## Which pressure gives H5C9SClO (P-1) the wanted band gap

The band gap of H5C9SClO (P-1) was to be brought to 1.11 eV, within 0.01 eV, by choosing the pressure. Each run used SG4 in VASP 6.6.1. The geometries came from an earlier relaxation with r2SCAN+D3(BJ). Runs were possible only at 0, 2, 4 and 8 GPa.

At 0 GPa, the first run gave 1.27 eV. The search opened at an extreme setting. The value there exceeded the target, so the next run moved inward to 4 GPa, which yielded 1.11 eV. The result fell inside the tolerance, so no further runs were made. The search took two runs.